There are 13 crystals of two elements to choose from. We look for one with an electronic permittivity of 2.2, within 0.2, calculating one candidate at a time with LDA in VASP.

For each candidate, the band gap is already known from previous calculations. The table below shows these values.

```json
[
  {"candidate": "AlP", "structure": "wurtzite", "band gap (eV)": 1.8},
  {"candidate": "BeTe", "structure": "zinc blende", "band gap (eV)": 1.8},
  {"candidate": "Rb2S", "structure": "antifluorite", "band gap (eV)": 1.9},
  {"candidate": "TiO2", "structure": "P3_221", "band gap (eV)": 3.4},
  {"candidate": "SiO2", "structure": "P4_32_12", "band gap (eV)": 5.5},
  {"candidate": "CaSe", "structure": "rock salt", "band gap (eV)": 1.7},
  {"candidate": "HfO2", "structure": "rutile", "band gap (eV)": 3.9},
  {"candidate": "ZrO2", "structure": "P2_1/c", "band gap (eV)": 3.6},
  {"candidate": "HfO2", "structure": "Pca2_1", "band gap (eV)": 4.3},
  {"candidate": "ZrO2", "structure": "I4_1/amd", "band gap (eV)": 3.9},
  {"candidate": "TiO2", "structure": "Pbcn", "band gap (eV)": 2.6},
  {"candidate": "CaF2", "structure": "fluorite", "band gap (eV)": 7.4},
  {"candidate": "ZnSe", "structure": "wurtzite", "band gap (eV)": 1.3}
]
```

Among crystals of two elements, a larger band gap has in earlier results mostly gone together with a lower electronic permittivity. The search draws on this tendency.

For TiO2 (P3_221), the first candidate, the calculation yields 3.7.

Since the value is too high, the next candidate should have a larger band gap. For HfO2 (Pca2_1) (4.3 eV), the result is 5.1.

For HfO2 (Pca2_1), the value moved the wrong way. So the band gap does not decide the matter alone. The search proceeds. The next candidate, CaF2, has a larger band gap of 7.4 eV, since the last result was too high. It gives 2.4.

With this result the target is met within the tolerance. This crystal is the answer, and the search took three runs.